**The biaxial strain in its plane required for a given density of states near the Fermi level of ReMoS4 (single layer)**

The question considered here is at which biaxial strain in its plane the density of states near the Fermi level of ReMoS4 (single layer) reaches 0.55 states/eV per atom, to within 0.01 states/eV per atom. It is answered by calculations with LDA in the unnamed code. Only the settings -3, -1.5, 0, +1.5 and +3 % are accessible to calculation.

Starting at 0 %, one obtains 0.48 states/eV per atom.

This is too low. Since a single run does not show in which direction to proceed, a second run is made at -1.5 %. It gives 0.45 states/eV per atom.

A straight line through the last two runs reaches the target at about +3.5 %. The nearest available setting is +3 %, which gives 0.57 states/eV per atom.

With the target between the values found at 0 % and +3 %, the search continues at +1.5 %, which gives 0.52 states/eV per atom.

The target of 0.55 states/eV per atom lies between the results for the neighbouring settings +1.5 % and +3 %, but neither result is within the tolerance. The closer of the two is +3 %, with 0.57 states/eV per atom. A straight line between the two results reaches the target at about +2.4 %.